Task: find the biaxial strain in the (010) plane at which the mean nearest-neighbour distance of Hf3TiN4 (C2/m) reached 2.234 Å, within 0.002 Å. Calculations were run with PET-OMat-S in UPET. Only the settings -1.5, -0.75, 0, +0.75 and +1.5 % were available for runs.

A first calculation at 0 % gave 2.218 Å. So far the result was too low. It is known that stretching a crystal usually moves its atoms apart. On that basis +0.75 % was chosen next. It gave 2.226 Å. The last two results, joined by a straight line, put the target near +1.50 %. The next run was at +1.5 %, the closest available, and gave 2.234 Å. This result was close enough to the target of 2.234 Å, within the tolerance, and the search was finished.

The runs were as follows, in the order they were done.

```
strain (%)  mean nearest-neighbour distance (Å)
0                                         2.218
0.75                                      2.226
1.5                                       2.234
```